Finding the biaxial strain in the (001) plane that gives ZnHgPb6Se8 (P2/m) a chosen minimum direct gap

Calculations with PBE in GPAW are used to find the biaxial strain in the (001) plane at which ZnHgPb6Se8 (P2/m) has a minimum direct gap of 0.918 eV, to within 0.020 eV. The choice is limited to -2.4, -1.2, 0, +1.2 and +2.4 %, because runs were possible only at these settings.

A first run at -2.4 % results in 0.507 eV. With the first run at the limit of the range and its value too low, only the settings on the far side were left to try. -1.2 % came next and gave 0.640 eV. The last two runs give a linear estimate of about +1.3 %. The nearest setting to this is +1.2 %, where the result is 0.842 eV. From a straight line through the last two runs, the target should be reached near +2.1 %. The run at +2.4 %, the nearest available setting, gives 0.910 eV. This meets the target within the tolerance, which ended the search.

All of these runs are collected in the following table in the order they were carried out.

```json
[
  {"strain (%)": -2.4, "minimum direct gap (eV)": 0.507},
  {"strain (%)": -1.2, "minimum direct gap (eV)": 0.640},
  {"strain (%)": 1.2, "minimum direct gap (eV)": 0.842},
  {"strain (%)": 2.4, "minimum direct gap (eV)": 0.910}
]
```